Screening crystals of space group R3m for effective hole mass

Among 14 crystals of space group R3m, one with an effective hole mass of 0.15 mₑ, to within 0.02 mₑ, is sought. Each candidate is calculated in turn with PBEsol in VASP. For each candidate, the minimum direct gap is known from earlier calculations:

```json
[
  {"candidate": "Ga2In5P7", "minimum direct gap (eV)": 0.58},
  {"candidate": "Mg2Zn3Se2S3", "minimum direct gap (eV)": 1.83},
  {"candidate": "ScAlGa2N4", "minimum direct gap (eV)": 1.95},
  {"candidate": "ZnCd3SeS3", "minimum direct gap (eV)": 1.00},
  {"candidate": "ZnAl4As4S", "minimum direct gap (eV)": 1.28},
  {"candidate": "B4SbAs2P", "minimum direct gap (eV)": 1.39},
  {"candidate": "YInS2", "minimum direct gap (eV)": 1.63},
  {"candidate": "Zn2Pb3Se2S3", "minimum direct gap (eV)": 1.01},
  {"candidate": "AlGa3As3P", "minimum direct gap (eV)": 0.92},
  {"candidate": "ZnBeS2", "minimum direct gap (eV)": 3.20},
  {"candidate": "AuCSN", "minimum direct gap (eV)": 1.48},
  {"candidate": "LiAuI2", "minimum direct gap (eV)": 0.52},
  {"candidate": "Zn2Cd5Se6S", "minimum direct gap (eV)": 0.56},
  {"candidate": "Sc2Zn3O6", "minimum direct gap (eV)": 1.95}
]
```

The choice among crystals of space group R3m is guided by earlier results. Within crystals of space group R3m, a larger minimum direct gap mostly comes with a larger effective hole mass.

First, ZnCd3SeS3 is calculated: 0.27 mₑ. The result exceeds the target. Ga2In5P7, whose minimum direct gap is smaller at 0.58 eV, follows and gives 0.15 mₑ. The search ends with this crystal, which meets the target of 0.15 mₑ after two runs.